## Setting the formation energy of Li2La2Ge3 (Cmcm) by share of Ge replaced by Si

The aim here is to find the share of Ge replaced by Si at which Li2La2Ge3 (Cmcm) has a formation energy of −0.659 eV/atom, give or take 0.003 eV/atom. Each run uses PBEsol in SIESTA. For this, the options are 0, 16.7, 66.7, 83.3 and 100 %, with nothing outside that list.

The first run, at 66.7 %, gives −0.668 eV/atom. The value is too low so far. One run is not enough to tell which direction helps, so we try 0 % next, which gives −0.759 eV/atom. That moved away from the target. Turning to the other side, the run at 83.3 % gives −0.660 eV/atom. After three runs, the target is met at 83.3 %, where the result is −0.660 eV/atom.